The aim is to find the pressure that brings the onset of strong absorption of Mg2C3 (Pnnm) to 3.886 eV, within 0.006 eV. This is done by a sequence of calculations with HSE06 in VASP. The settings open to calculation are restricted to 0, 3, 6 and 12 GPa.

A first calculation is made at 0 GPa, giving 3.813 eV.
The first run was made at the outermost setting available, and the value it gave lies below the target. Only settings on one side therefore remain, and the next run is made at 6 GPa, which gives 3.887 eV.
This value lies within the tolerance of the target, so the search is concluded after two runs.
By interpolation between the calculated points, exactly 3.886 eV would be obtained at about 5.92 GPa.